Screening crystals that contain zinc by minimum direct gap

Among 11 crystals that contain zinc, one with a minimum direct gap of 1.40 eV, within 0.10 eV, is wanted. The calculations are done with rSCAN in GPAW 26.7.0, candidate by candidate. Before these calculations, the structures had been relaxed with another method, r2SCAN.

Here are the candidates with their mean atomic mass, which is known in advance.

| candidate | structure | mean atomic mass (u) |
|---|---|---|
| ScZn4AlO7 | P6_3/mmc | 34.27 |
| KZnP | P6_3/mmc | 45.15 |
| Zn3CdTe2S2 | Cmm2 | 78.48 |
| ZnF2 | fluorite | 34.46 |
| TiZnCl6 | R-3 | 40.74 |
| Cu2ZnSnS4 | I-4 | 54.93 |
| Zn2SeS | P-6m2 | 60.45 |
| Zn3TeS2 | P3m1 | 64.64 |
| ZnCdSe2 | P3m1 | 83.93 |
| Mg3ZnO4 | P-6m2 | 25.29 |
| ZnCd5Te6 | P31m | 116.09 |

We can narrow the search with a trend seen in earlier results for crystals that contain zinc: those with a higher mean atomic mass mostly have a smaller minimum direct gap.

1. First, we calculate TiZnCl6. The result is 2.22 eV.
2. The value lies above the target. We therefore choose a crystal with a higher mean atomic mass, namely Cu2ZnSnS4 (54.93 u), which gives 0.48 eV.
3. From a linear estimate, a mean atomic mass of about 47.43 u should hit the target. Of the remaining crystals, KZnP is closest at 45.15 u, and its result is 1.32 eV.

This crystal is the one we were looking for, so the search ends after three runs.